## SnSeS (P3m1): finding the strain along [11-20] under uniaxial stress that gives a chosen minimum direct gap

At which strain along [11-20] under uniaxial stress does the minimum direct gap of SnSeS (P3m1) come to 1.652 eV, within 0.020 eV? I answered this with HSE06 calculations in the unnamed code. I took the crystal structures as relaxed with PBE+D3(BJ) and did not relax them again. Runs can be done at 0, +1.2, +2.4 and +3.6 % and at no other setting.

At +2.4 %, the first run gave 1.787 eV. The result lies above the target, but one run says nothing about the direction, so I added a run at +3.6 %. That gave 1.656 eV. Since this lies within the tolerance, no further runs were needed. The search took two runs in total.